Selecting from crystals of space group Fm-3m on the basis of maximum instantaneous d-shell moment

Here 13 crystals of space group Fm-3m are searched for a maximum instantaneous d-shell moment of 2.4 μB, within 0.1 μB, with one candidate at a time calculated by PBEsol+DMFT in w2dynamics 1.1.5 on the bands of Quantum ESPRESSO 7.5. Before these calculations, the structures were relaxed with another method, r2SCAN. The DMFT results are for the paramagnetic state at 600 K.

Values of the maximum lasting d-shell moment for all candidates are available from earlier calculations and appear below.

| candidate | max. lasting moment of a d shell (μB) |
|---|---|
| HfTiCl6 | 1.9 |
| CoPt7 | 1.9 |
| Co7W | 0.9 |
| Sr2YFeO6 | 2.9 |
| HfTiBr6 | 1.9 |
| HfTiF6 | 2.0 |
| Co7Pt | 1.1 |
| V3W | 0.4 |
| Pd7W | 0.0 |
| K2HfRuO6 | 1.1 |
| Ni7W | 0.5 |
| Ba2FePbO6 | 3.7 |
| Pd3Sn | 0.0 |

The choice is guided by earlier results for crystals of space group Fm-3m: in these, a larger maximum lasting d-shell moment mostly comes with a larger maximum instantaneous d-shell moment. Calculated first, Ni7W gives 1.0 μB. That is too low, so a crystal with a larger maximum lasting d-shell moment comes next: HfTiF6, whose maximum lasting d-shell moment is 2.0 μB. It gives 2.0 μB. A straight line through the last two results puts the target at a maximum lasting d-shell moment of about 2.6 μB. Of those left, Sr2YFeO6 comes nearest (2.9 μB), and it gives 3.2 μB. Taken together, the results so far and the rule guiding the search place the sought crystal at a maximum lasting d-shell moment between 2.0 μB and 2.9 μB. None of the candidates not yet computed falls in that range, so the search closes after three runs without a match. The nearest value came from HfTiF6, at 2.0 μB.